The task is to find, among 10 crystals of four elements, a crystal whose effective electron mass is 0.465 mₑ to within 0.030 mₑ. Each candidate is calculated in turn with PBE, using VASP. Earlier calculations already give the minimum direct gap for each candidate, as listed in the following table.

```
candidate    structure  minimum direct gap (eV)
La2YAl3O9         Cmmm                     3.50
YScGa2N4            Cm                     1.30
BaHfAl2O6         Imm2                     3.90
Ba2ScTaO6        Fm-3m                     3.02
AlIn3As2P2        Pmm2                     0.37
Cs2Zn3TeN2      P6/mmm                     0.42
ZrTi2SnO8         Imm2                     1.79
Al4Ga3As3P4        R3m                     1.19
BiSbTe2Se           Cm                     0.37
YTlSeO            Pmm2                     1.39
```

Earlier results for crystals of four elements show that those with a larger minimum direct gap mostly have a larger effective electron mass, and we use this to guide the choice of candidates.

The calculation for BaHfAl2O6, our first candidate, yields 1.579 mₑ. Because the value is above the target, we look for a smaller minimum direct gap and take Cs2Zn3TeN2 (0.42 eV). Its result is 0.211 mₑ. A straight line through the last two results puts the target at a minimum direct gap of about 1.07 eV. Nearest remaining: Al4Ga3As3P4 (1.19 eV), which gives 0.118 mₑ. The result for Al4Ga3As3P4 moved away from the target, against the rule of thumb, so the minimum direct gap is not all that counts. We continue the search. Because the value is below the target, we look for a larger minimum direct gap and take ZrTi2SnO8 (1.79 eV). Its result is 0.783 mₑ. A straight line through the last two results puts the target at a minimum direct gap of about 1.50 eV. Of the candidates left, YTlSeO is closest, at 1.39 eV. It gives 0.448 mₑ. This crystal is therefore the one we were looking for, and the search ends here.